This search concerns GaIn3Sb2As2 (Pmm2). We want its transverse speed of sound to come to 2.29 km/s, within 0.03 km/s, by choosing the share of In replaced by Al. Each setting is calculated with PET-MAD-S 1.6 in UPET 0.3.1. Only a fixed set of settings is available. These are 0, 33.3, 66.7 and 100 %.

The first run is at 66.7 %. It gives 2.48 km/s. We are above the target. With one run, the trend is unknown. The next run is at 33.3 % and gives 2.28 km/s. The result agrees with 2.29 km/s within the tolerance. The search ends after two runs.